Among 13 crystals of three elements, which one has a mean nearest-neighbour distance equal to 2.25 Å, to within 0.04 Å? We answer this by calculating the mean nearest-neighbour distance of candidates in turn, using PBEsol in VASP. The known mean atomic masses of the candidates are these.

| candidate | mean atomic mass (u) |
|---|---|
| CuSbS2 (R-3m) | 62.4 |
| Co3Ni3Ru2 (P-4m2) | 69.4 |
| CsAsBr4 (Cmmm) | 87.9 |
| Sr2Mn2O5 (P4/mmm) | 40.6 |
| Pb2SeS (P4/mmm) | 131.4 |
| TiVSi4 (F222) | 35.2 |
| NbWB2 (Amm2) | 74.6 |
| Ba2PbO4 (Pbam) | 78.0 |
| ScZr3N4 (Pm-3m) | 46.8 |
| NaHgSb (P6_3/mmc) | 115.1 |
| Li2AgF6 (Cmmm) | 26.2 |
| H4BrN (P-43m) | 16.3 |
| Si3GeC4 (P-43m) | 25.6 |

For crystals of three elements, earlier results indicate that the mean nearest-neighbour distance is mostly larger where the mean atomic mass is higher. We let this steer the search.

Take CuSbS2 first. Its calculated mean nearest-neighbour distance is 2.58 Å. Since the value is too high, we choose Sr2Mn2O5, with a lower mean atomic mass of 40.6 u, and obtain 2.05 Å. From a linear estimate, a mean atomic mass of about 48.8 u should hit the target. Of the remaining crystals, ScZr3N4 is closest at 46.8 u, and its result is 2.27 Å. This crystal is therefore the one we wanted, found after three runs.